## Finding the biaxial strain in the (100) plane that gives BaZr2PbO6 (Cm) a target density

We search for the biaxial strain in the (100) plane that sets the density of BaZr2PbO6 (Cm) to 7.22 g/cm³ within 0.01 g/cm³. Each run uses PBEsol in VASP. Calculations are available only at -2.25, -1.5, -0.75 and 0 %.

Our first run uses 0 % and returns 7.10 g/cm³. The result to date is too low. The next step follows from the fact that stretching a crystal usually lowers its density. Setting -1.5 % gives 7.23 g/cm³. The target, 7.22 g/cm³, is thus met within the tolerance. In total the search took two runs. Between the runs, interpolation gives about -1.385 % for exactly 7.22 g/cm³.